The aim is to find, among 11 films with (100) faces that contain oxygen, one whose band gap is 1.81 eV within 0.10 eV. Candidates are done one at a time, with PBE in VASP. The mean nearest-neighbour distance of each candidate is known from earlier calculations. The table lists it.

| candidate | crystal structure | film | mean nearest-neighbour distance (Å) |
|---|---|---|---|
| Si3GeO8(100) | Cmmm | 9.1 Å | 1.761 |
| WO3(100) | P4/ncc | 13.4 Å | 1.812 |
| AlGa3O6(100) | – | 12 Å, Al at the surface | 1.876 |
| CdSnO3(100) | C2/m | 5.8 Å | 2.122 |
| MgSiO3(100) | C2/m | 20.8 Å | 1.786 |
| SnO2(100) | I4/m | 16.2 Å | 2.069 |
| MgZnO2(100) | Ama2 | 11.5 Å | 1.941 |
| Al3GaO6(100) | – | 12 Å, Ga at the surface | 1.810 |
| SiO2(100) | P4_2/mnm | 4.2 Å | 1.704 |
| LuYV2O8(100) | I-4m2 | 3.6 Å | 1.812 |
| MoO2(100) | P4_2/mnm | 7.0 Å | 1.944 |

In films with (100) faces that contain oxygen, mean nearest-neighbour distance and band gap mostly move in opposite directions, according to earlier results. So a larger mean nearest-neighbour distance points to a smaller band gap. This guides the choice.

The search starts with MgSiO3(100). The result is 3.16 eV.

The result lies above the target. Next is MgZnO2(100), with a larger mean nearest-neighbour distance of 1.941 Å. It gives 1.83 eV.

This is the crystal that was sought. The search ends.